This memo describes a search for the share of Sc replaced by Al at which ScNi (CsCl type) has a Debye temperature of 473 K, within 6 K. Each run is a calculation with PBEsol in VASP 6.6.1. The available settings are limited to 0, 33.3, 66.7 and 100 %, and no runs are possible between or beyond them.

At 0 %, the first calculation gives 401 K. The starting setting sat at the edge of what is available, and the value it produced is too low. That leaves only settings on one side. Running 66.7 % next gives 471 K. With this result inside the tolerance, the search for 473 K is complete after two runs.